Among 11 crystals that contain arsenic, which one has a formation energy of -0.55 eV/atom (within 0.03 eV/atom)? We compute candidates singly with GAM in VASP 6.6.1. We start from the known mean atomic mass of all candidates:

```
candidate,structure,mean atomic mass (u)
Cd2Ge2AsP3,C2,67.24
Ga6Sb2AsP3,P3m1,69.14
SrPtAs,P6_3/mmc,119.21
In6Sb2AsP3,P3m1,91.69
SrCa2AsN,P4/mmm,51.34
SrRhAs,P6_3/mmc,88.48
Cd2GeSnAsP3,P1,73.00
SrIrAs,P6_3/mmc,118.25
Sr2Au2AsP,P-6m2,112.51
Al6Sb2AsP3,P3m1,47.77
Al7Sb3As4,R3m,60.99
```

To choose candidates, we use a trend from earlier results: among crystals that contain arsenic, a higher mean atomic mass mostly comes with a lower formation energy.

Al7Sb3As4 comes first. Its formation energy is 0.29 eV/atom. The result exceeds the target. Next comes SrPtAs, whose mean atomic mass is higher at 119.21 u, and it yields -0.69 eV/atom. Fitting a straight line to the last two results places the target at a mean atomic mass of about 110.89 u. Sr2Au2AsP, at 112.51 u, is the closest of those left, and its result is -0.55 eV/atom. With this the target -0.55 eV/atom is reached, and this crystal is our answer. The search uses three runs.